The question was at which pressure the lattice parameter c of MgZn3O4 (Cm) reaches 5.60 Å, within 0.01 Å. I answered it with CHGNet 0.3.0 calculations in the chgnet package. Keep in mind that the calculations can only be done at 0, 2.5, 5 and 7.5 GPa.

The first run, at 2.5 GPa, gave 5.66 Å. With the current value too high, and given that pressure usually shortens the lattice parameters, the sensible next step was 5 GPa. It produced 5.63 Å. Drawing a straight line through the last two results puts the target near 7.5 GPa, so I went to the closest setting, 7.5 GPa, and got 5.60 Å. With that, the target of 5.60 Å is met within the tolerance, and the search is done.